Among 12 crystals of space group P6_3/mmc that contain oxygen, one with a band gap of 4.93 eV is sought. The tolerance is 0.10 eV. Calculations use HSE06 in VASP 6.6.1 and cover one candidate per run. Before these calculations, all structures were relaxed with PBE.

Known mean atomic masses of the candidates:

```
candidate  mean atomic mass (u)
AlInO3                       38
BaMnO3                       48
NdO                          80
SiO2                         20
MgO                          20
AlAgO2                       42
GaCuO2                       41
AlAuO2                       64
GaInO3                       47
ScInO3                       42
YScO3                        36
SrTiO3                       37
```

For crystals of space group P6_3/mmc that contain oxygen, earlier results link the mean atomic mass to the band gap. A higher mean atomic mass mostly means a smaller band gap. Candidates are chosen accordingly.

Run 1: AlInO3. Result: 3.76 eV.

Too low. The next pick is SiO2, whose mean atomic mass is lower, at 20 u. It gives 7.11 eV.

A linear estimate from the last two results gives a mean atomic mass of about 32 u. The closest remaining candidate is YScO3, with 36 u. Its result is 4.92 eV.

This is the crystal looked for. The search concludes.